At which strain along [11-20] under uniaxial stress does the volume per atom of In2Te3 (R-3m) come to 30.92 Å³, within 0.01 Å³? Calculations with r2SCAN+D3(BJ) in the unnamed code answer this. Runs are possible at 0, +0.75, +1.5 and +2.25 % only.

At 0 %, the first calculation gives 30.85 Å³. So far the result is too low, and stretching a crystal usually gives it more volume. The next run therefore uses +1.5 % and yields 30.99 Å³. A straight line through the two latest results meets the target near +0.75 %. The closest available setting is +0.75 %, which gives 30.92 Å³. This result is close enough to 30.92 Å³, and the search ends after three runs.

The runs above are summarized in the next table, in the order in which they took place.

```
strain (%)  volume per atom (Å³)
0                          30.85
1.5                        30.99
0.75                       30.92
```